Our task is to find the biaxial strain in the (001) plane that brings the volume per atom of SiGe7 (P-43m) to 21.985 Å³, within 0.020 Å³. Each trial is a calculation with Tersoff, run in LAMMPS 22 Jul 2025. Runs can only be made at -1.5, -1, -0.5 and 0 %.

At -1.5 %, the starting point, the value comes out as 21.841 Å³. Here the result is too low. Since stretching a crystal usually gives it more volume, we can tell where to look rather than guess. The next run uses -1 %, and it yields 21.986 Å³. This meets the target of 21.985 Å³ within the tolerance. The search took two runs.